To find which of 10 crystals that contain selenium reaches a band gap of 1.343 eV, to within 0.060 eV, the candidates go through LDA calculations in Quantum ESPRESSO 7.5 one at a time. Before these calculations, the crystal structures were relaxed with r2SCAN.

We already have the mean atomic mass of each crystal, as listed here.

| candidate | structure | mean atomic mass (u) |
|---|---|---|
| ZnCd2HgSe4 | Pm | 100.83 |
| TiSe | NiAs type | 63.42 |
| GaCuSe2 | I-42d | 72.80 |
| SnSe2 | Fd-3m | 92.22 |
| Rb2SeCl6 | Fm-3m | 51.40 |
| ZnCd3Te3Se | R3m | 108.05 |
| ZnHgTeSe | R3m | 118.14 |
| W2MoSe9 | Cmmm | 97.86 |
| CuBSe2 | I-42d | 58.07 |
| Mg2Ag4GeSnSe8 | C2 | 81.45 |

A pattern from earlier results for crystals that contain selenium helps here: those whose mean atomic mass is higher mostly have a band gap that is smaller.

For GaCuSe2, the first candidate, the result is 0.000 eV. The result lies below the target. We move to a crystal with a lower mean atomic mass, Rb2SeCl6 (51.40 u), and get 2.397 eV. A linear estimate from the last two results points to a mean atomic mass near 60.81 u. The closest remaining candidate is TiSe, with 63.42 u, and its result is 0.000 eV. If the last two results are joined by a straight line, the target falls at a mean atomic mass of roughly 56.69 u. Of the remaining crystals, CuBSe2 (58.07 u) is nearest, and it yields 1.380 eV. That is close enough to the target to end the search, after four runs, with this crystal.